The aim is to find, among 12 crystals that contain aluminium, a crystal whose mean nearest-neighbour distance is 2.6705 Å within 0.0300 Å. Each candidate is calculated in turn with TPSS in VASP 6.6.1.

The mean atomic mass of each candidate is already known and is listed below.

```
candidate     structure  mean atomic mass (u)
AlGa2SbAs2        I-4m2                    73
Al3AsP2            Imm2                    36
TiAl2Mo            Pmmm                    49
Al3As2P            P3m1                    44
AlIn3        Cu3Au type                    93
Sc3AlO6              R3                    26
Ba2NbAlO6          Pmm2                    49
AlIn3Sb3N           R3m                    94
ScAlN2           P4/nmm                    25
Al2In2SbAs3          Pm                    79
Sc3AlN4            R-3m                    27
ZrAlC2           P4/mmm                    36
```

Earlier results for crystals that contain aluminium show that those with a higher mean atomic mass mostly have a larger mean nearest-neighbour distance. This guides the choice among the candidates.

1. The first candidate is AlGa2SbAs2, with a mean nearest-neighbour distance of 2.5179 Å.
2. Since the value is too low, Al2In2SbAs3 is taken next for its higher mean atomic mass of 79 u. The result is 2.5407 Å.
3. The result is below the target. A higher mean atomic mass is chosen next: AlIn3, with 93 u, which gives 3.2294 Å.

The search ended without a match after three runs. Based on the results so far and the search rule, the sought crystal should have a mean atomic mass between 79 u and 93 u. None of the untried candidates falls in this range. The closest result was that of Al2In2SbAs3, with 2.5407 Å.